A target density among crystals of the NiAs type

Among 9 crystals of the NiAs type, one with a density of 8.6 g/cm³, within 0.2 g/cm³, is sought. Candidates are calculated one at a time with PBE in Quantum ESPRESSO. The mean atomic mass of each candidate is already known:

| candidate | mean atomic mass (u) |
|---|---|
| NiTe | 93.15 |
| HfC | 95.25 |
| TiSi | 37.98 |
| CoTe | 93.27 |
| NiS | 45.38 |
| FeSb | 88.80 |
| PdBi | 157.70 |
| NiSe | 68.83 |
| RuGe | 86.85 |

Among crystals of the NiAs type, a higher mean atomic mass mostly goes with a higher density, according to earlier results. The choice of candidate follows this.

Calculated first, NiTe gives a density of 8.2 g/cm³. The value falls short, so the next candidate has a higher mean atomic mass: HfC (95.25 u), giving 11.9 g/cm³. That is too high, so a crystal with a lower mean atomic mass comes next: CoTe, with 93.27 u. It gives 8.7 g/cm³. This crystal is the one that was looked for, so the search ends here.